# Matching a chosen mean nearest-neighbour distance within crystals that contain tin

The question is which of 9 crystals that contain tin has a mean nearest-neighbour distance of 2.4793 Å, to within 0.0200 Å. The mean nearest-neighbour distance is calculated for one candidate at a time with PBE in VASP 6.6.1.

The mean atomic mass of every candidate is already known and is listed below.

| candidate | structure | mean atomic mass (u) |
|---|---|---|
| SiSn | Pm | 73.4 |
| PtSnSe2S2 | Imm2 | 89.3 |
| MgScGaSnN4 | Pm | 39.2 |
| Cu4SnAs10 | R3m | 74.8 |
| Sr2HfSnO6 | P4/mcc | 56.8 |
| NiCu5Sn2 | Pmm2 | 76.7 |
| CdSnSeS | P4/mmm | 85.5 |
| SiGe2Sn | Pm | 73.0 |
| InPd5Sn | R3m | 109.4 |

Previous results suggest that, for crystals that contain tin, the mean nearest-neighbour distance is mostly larger where the mean atomic mass is higher. Candidates are picked with this in mind.

First up is NiCu5Sn2, which gives 2.6309 Å. Since that is too high, Sr2HfSnO6 is run next for its lower mean atomic mass (56.8 u). It gives 2.1908 Å. Linear estimate from the last two results: a mean atomic mass of about 69.8 u. The closest remaining candidate is SiGe2Sn, at 73.0 u, which gives 2.4875 Å. That is the one. Three runs in all.